The question is which of 13 crystals of space group R3 has a Debye temperature of 297.4 K, within 10.0 K. The Debye temperature is calculated with PBEsol in the unnamed plane-wave code, one candidate at a time.

Each candidate's mean atomic mass, which is known in advance, appears in the following table.

| candidate | mean atomic mass (u) |
|---|---|
| ScAlIn2O6 | 40 |
| Sc2AlGaO6 | 28 |
| NaLiNb2O6 | 31 |
| ScFeBi2O6 | 61 |
| AlGa5N6 | 38 |
| AlGa2InS6 | 47 |
| ScAlGa2O6 | 31 |
| Sr2CaGa3Sn3H3 | 65 |
| HfZn2SnO6 | 52 |
| MgZnSn2O6 | 42 |
| Si13Sn | 35 |
| SrCa2Ga3Ge3H3 | 50 |
| Zn4SiGe3O12 | 35 |

For crystals of space group R3, earlier calculations indicate that the Debye temperature is mostly lower where the mean atomic mass is higher. The search made use of this. The initial candidate, AlGa5N6, has a calculated Debye temperature of 647.3 K. Too high a value calls for a higher mean atomic mass, so ScFeBi2O6, with 61 u, follows and gives 332.0 K. Drawing a straight line through the last two points suggests a mean atomic mass of roughly 64 u, and Sr2CaGa3Sn3H3, at 65 u, is the closest candidate left. Its value is 302.7 K. Its result meets the target of 297.4 K within the tolerance, which identifies it as the crystal sought.